**Which biaxial strain in the (0001) plane gives the target density for Ba3Al3SiGe2 (R32)**

The target was a density of 4.22 g/cm³ for Ba3Al3SiGe2 (R32), with a tolerance of 0.01 g/cm³, and the setting to find was the biaxial strain in the (0001) plane. All runs used PBE in GPAW. I was limited to runs at 0, +1.5, +3 and +4.5 %, so no intermediate settings were tried.

My first run was at 0 %. It gave 4.31 g/cm³. With the result too high, I used the fact that stretching a crystal usually lowers its density to pick the side of the next step. +3 % gave 4.14 g/cm³.

A straight line through the last two runs reached the target at about +1.6 %. The nearest available setting was +1.5 %, which gave 4.22 g/cm³. That was within the tolerance of the target, so the search stopped there.